## Selection of a crystal by substitution energy from gallium-doped crystals

Among 10 gallium-doped crystals, we search for one with a substitution energy of 0.791 eV, within 0.050 eV. Candidates are calculated one at a time with PBEsol in the unnamed code. The table lists the change in volume per atom of the candidates, taken from earlier calculations.

| candidate | crystal structure | defect | change in volume (%) |
|---|---|---|---|
| Ti3In | P6_3/mmc | Ga-doped, cell of 24 atoms | -1.566 |
| NbWSi3Ge | Pm | Ga-doped, cell of 24 atoms | 0.736 |
| NiTe | NiAs type | Ga-doped, +0.5% biaxial strain in the (0001) plane, cell of 32 atoms | 0.955 |
| NiSi | Pnma | Ga-doped, cell of 32 atoms | 0.604 |
| Si2Ge | P-3m1 | Ga-doped, −1.2% biaxial strain in the (0001) plane, cell of 54 atoms | 0.215 |
| KHgAs | P6_3/mmc | Ga-doped, cell of 24 atoms | -0.503 |
| Ta5Si3 | I4/mcm | Ga-doped, cell of 32 atoms | 0.427 |
| Zr2InC | P6_3/mmc | Ga-doped, cell of 32 atoms | -0.824 |
| In3Ni5AgAu7 | Amm2 | Ga-doped, cell of 32 atoms | -1.122 |
| GeSn6C5 | P3m1 | Ga-doped, cell of 36 atoms | -1.397 |

The choice is guided by earlier results for gallium-doped crystals: where the change in volume per atom is larger, the substitution energy is mostly higher as well.

Ga-doped GeSn6C5 comes first and gives -1.504 eV.

This is too low, so a crystal with a larger change in volume per atom is next: Ga-doped NbWSi3Ge, at 0.736 %. It gives 0.701 eV.

A linear estimate from the last two results gives a change in volume per atom of about 0.823 %. The closest remaining candidate, Ga-doped NiTe at 0.955 %, yields 0.789 eV.

This lies within tolerance, so this crystal is the one sought.